Target: a density of 6.56 g/cm³ for SnAs (rock salt), within 0.01 g/cm³. The setting varied is share of As replaced by Sb, and each run uses PBE in VASP 6.6.1. The available settings are limited to 0, 33.3, 66.7 and 100 %.

Starting at 100 % gives 6.74 g/cm³. An extreme setting was tried first and gave too high a value. The remaining options all lie on one side, so 33.3 % comes next: 6.62 g/cm³.

That moved towards the target but fell short. Going further, to 0 %, gives 6.57 g/cm³. This meets the target: 6.57 g/cm³ at 0 %, after three runs.